The question was which of these 14 crystals of space group R3m reaches a band gap of 3.960 eV, give or take 0.100 eV. I worked through them one by one with mBJ in VASP 6.6.1. The structures themselves come from an earlier relaxation with PBE. The mean atomic mass is already known for every candidate, and I list it below.

| candidate | mean atomic mass (u) |
|---|---|
| Al2BiAs | 84.47 |
| GeTe | 100.11 |
| Zn5Cd2SeS6 | 58.79 |
| ZrGe2N4 | 41.79 |
| KNbS3 | 45.64 |
| SnPbTeS | 121.39 |
| CdZnS2 | 60.48 |
| Be2Cd3S5 | 51.56 |
| KNbSe3 | 73.78 |
| AlInCdO4 | 45.46 |
| KNbO3 | 36.00 |
| Sc2AlGaN4 | 30.33 |
| Mg4Zn3O7 | 28.95 |
| AlInAs2 | 72.91 |

The choice was guided by earlier results on crystals of space group R3m: those with a higher mean atomic mass mostly have a smaller band gap. For KNbSe3, my first calculation, I got 0.349 eV. Too low. Next I took Mg4Zn3O7, whose mean atomic mass is lower (28.95 u), and got 4.007 eV. That makes this the crystal I was after, matching 3.960 eV closely enough.